Goal: find the pressure at which the volume per atom of LaTaP2Cl2 (R-3m) reaches 23.3 Å³, within 0.1 Å³. We run PBE calculations in the unnamed code. The setup allows runs at 0, 2, 4 and 6 GPa and at no other settings.

We start at 4 GPa and get 21.9 Å³. We know that pressure lowers the volume per atom. With the value too low, the next setting is 2 GPa, and it returns 22.5 Å³.

Drawing a straight line through the last two points puts the target near -0.7 GPa. At 0 GPa, the nearest option, we obtain 23.3 Å³. With 23.3 Å³ at 0 GPa, the 23.3 Å³ target is met after three runs.